Finding the right biaxial strain in the (0001) plane for a chosen volume per atom in GaBAsP (R3m)

We look for the biaxial strain in the (0001) plane that gives GaBAsP (R3m) a volume per atom of 18.2 Å³, within 0.1 Å³. Each run is a BEEF-vdW calculation in VASP. Runs were possible at a fixed set of settings only. These were -1.2, 0, +1.2 and +2.4 %.

The search begins at -1.2 %, with a result of 17.1 Å³.

It is known that stretching a crystal usually gives it more volume. With the value too low, the search turns to 0 %. The result there is 17.5 Å³.

Draw a straight line through the last two points. It reaches the target near +2.1 %. At +2.4 %, the nearest option, the result is 18.2 Å³.

The value is within the tolerance. No further runs are needed.